Screening films with (001) faces by minimum direct gap

The search covers 11 films with (001) faces. The goal is a minimum direct gap of 0.607 eV, within 0.100 eV. Each candidate is calculated in turn with r2SCAN in the unnamed code. Earlier calculations provide the mean nearest-neighbour distance of every candidate. The table shows them.

\begin{tabular}{lrrr}
\hline
candidate & crystal structure & film & mean nearest-neighbour distance (Å) \\
\hline
HfO2(001) & rutile & 4.9 Å & 1.9919 \\
Pb2TeSe(001) & C2/m & 7.3 Å & 2.9636 \\
ZnSb(001) & Pbca & 12.1 Å & 2.5989 \\
HfGeO4(001) & I4\_1/a & 8.0 Å & 1.8274 \\
WPbO4(001) & I4\_1/a & 9.0 Å & 1.9126 \\
SrHfO3(001) & Pnma & 8.6 Å & 2.1068 \\
HfTe2(001) & Fd-3m & 5.6 Å & 2.7679 \\
LiCu4As3S4(001) & – & 11 Å, Li at the surface & 2.2298 \\
HfSe2(001) & P2\_1/c & 9.9 Å & 2.5644 \\
CdO(001) & rock salt & 18.8 Å & 2.3484 \\
InCl(001) & Cmcm & 6.8 Å & 2.7780 \\
\hline
\end{tabular}

Among films with (001) faces, those with a larger mean nearest-neighbour distance mostly have a smaller minimum direct gap. Earlier results show this. The search uses it. ZnSb(001) goes first and gives 0.893 eV. The value is too high. So the next pick is HfTe2(001), whose mean nearest-neighbour distance is larger, at 2.7679 Å. It gives 1.060 eV. HfTe2(001) moved the result the wrong way despite its mean nearest-neighbour distance. The mean nearest-neighbour distance does not decide everything. The search continues. With the result too high, Pb2TeSe(001) is chosen next for its larger mean nearest-neighbour distance of 2.9636 Å. It gives 0.609 eV. Its value meets the target of 0.607 eV. This is the crystal that was looked for.